The aim is the strain along a shortest lattice vector under uniaxial stress giving WS2 (single layer) a band gap of 2.57 eV, within 0.02 eV, found by PBE0@PBE calculations in GPAW 26.7.0. The calculations use structures relaxed earlier with PBE. The computed data cover only the settings 0, +1.5, +3 and +4.5 %.

Initially, at 0 %, the value is 2.97 eV.

With the first run at the end of the range already too high, the remaining candidates lie on one side. Of these, +1.5 % comes next and gives 2.88 eV.

A further step, to +4.5 %, yields 2.58 eV.

This is within the tolerance of the target, and the search ends.